Question: which of the 11 crystals of space group Pm reaches a shear modulus of 29.97 GPa, within 3.00 GPa? It is answered by calculating one candidate at a time with PET-OMat-S in UPET 0.3.1. Known mean nearest-neighbour distances of the candidates, from earlier calculations, are listed below.

```
candidate     mean nearest-neighbour distance (Å)
V3Bi3N8                                      1.95
Cs7K5In2As6                                  3.17
PtIr3Si3Ge                                   2.43
Al2Ga2PN3                                    1.98
GaAuTeS                                      2.49
Al2GaIn3As6                                  2.53
CoNi2PtGe4                                   2.38
MgCu3O4                                      1.95
Ni2CuAg3Sn2                                  2.70
Ti2PtIrSi4                                   2.43
Zn2Hg2TeSeS2                                 2.47
```

Since earlier results for crystals of space group Pm mostly pair a larger mean nearest-neighbour distance with a lower shear modulus, this trend directs the search. The first candidate is Ni2CuAg3Sn2, with a shear modulus of 16.06 GPa. Too low. Next is Al2GaIn3As6, chosen for its smaller mean nearest-neighbour distance of 2.53 Å, and it gives 30.29 GPa. Since this result meets the target within the tolerance, this crystal is the answer.